Search over pressure for a chosen lattice parameter b in HfTaNb2C4 (Cmmm)

Aim: find the pressure at which HfTaNb2C4 (Cmmm) has a lattice parameter b of 9.0003 Å, within 0.0020 Å. Calculations with r2SCAN in GPAW. Runs can be set up at 0, 1.5, 3 and 4.5 GPa. Intermediate settings are not possible.

Run 1, at 0 GPa, gives 9.0310 Å. So far the value is too high. The next run uses 1.5 GPa, chosen because pressure usually shortens the lattice parameters. It gives 9.0160 Å.

Straight-line estimate: 3.1 GPa. Next run at the nearest available setting, 3 GPa. Result 9.0014 Å. The target was 9.0003 Å, and this result is within tolerance. Done.